The task is to find the shear strain between [100] and [001] at which the mean nearest-neighbour distance of Ge3C (P-4m2) reaches 2.226 Å, within 0.002 Å. We answer this with GFN1-xTB calculations in tblite. Runs are limited to 0, +1.2, +2.4 and +3.6 %, and no other setting can be chosen.

We start at 0 % and obtain 2.230 Å. The first run used the setting at one end of the available range, and its result was too high. That leaves only the settings on one side, so the workflow moves on to +2.4 %, which gives 2.212 Å. The runs at 0 % and +2.4 % fall on either side of the target. At +1.2 %, which lies between them, the result is 2.220 Å. No available setting meets the tolerance. The neighbouring settings 0 % and +1.2 % bracket the target of 2.226 Å, yet both miss it. Of these, 0 % comes closest with 2.230 Å. Interpolating linearly between their results puts the target at about +0.5 %.

All runs described so far are summarized below, listed in the order they were performed.

| strain (%) | mean nearest-neighbour distance (Å) |
|---|---|
| 0 | 2.230 |
| 2.4 | 2.212 |
| 1.2 | 2.220 |